# LaZn2 (Imma): finding the biaxial strain in the (010) plane that gives the wanted density

At what biaxial strain in the (010) plane does the density of LaZn2 (Imma) reach 7.01 g/cm³, within 0.01 g/cm³? We answer this with PBEsol calculations in Quantum ESPRESSO 7.5. Pick from -1.5, -0.75, 0, +0.75 and +1.5 %. Those are the only settings we can run.

At 0 %, the first run gives 7.10 g/cm³.

The last value was too high. Since stretching a crystal usually lowers its density, the right move is toward +0.75 %. The result there is 7.04 g/cm³.

The value moved toward the target, but not all the way. The next setting is +1.5 %, further on. There we get 6.99 g/cm³.

So no setting hits the target. The target, 7.01 g/cm³, falls between the results for +0.75 % and +1.5 %, two neighbouring settings, but both miss by more than the tolerance. The best we have is +1.5 %, which gives 6.99 g/cm³. A straight line between the two results would reach the target near +1.20 %.